## Reaching a target maximum zone-centre phonon frequency without LO shift in InTe (C2/m) by adjusting the biaxial strain in the (001) plane

The question here is at which biaxial strain in the (001) plane the maximum zone-centre phonon frequency without LO shift of InTe (C2/m) reaches 201.1 cm⁻¹, within 1.0 cm⁻¹. We answer it with PBE+D3(BJ) calculations in VASP. The available settings are limited to -4.5, -3, -1.5 and 0 %.

We start at 0 % and get 181.1 cm⁻¹. The value from the first run, made at one end of the range of settings, is too low. The remaining candidates all lie on one side of it. Taking -3 % next, we get 195.0 cm⁻¹.

The last two runs, joined by a straight line, put the target at roughly -4.3 %. At -4.5 %, the closest setting to that, the result is 201.2 cm⁻¹. That is within the tolerance, so the search ends here.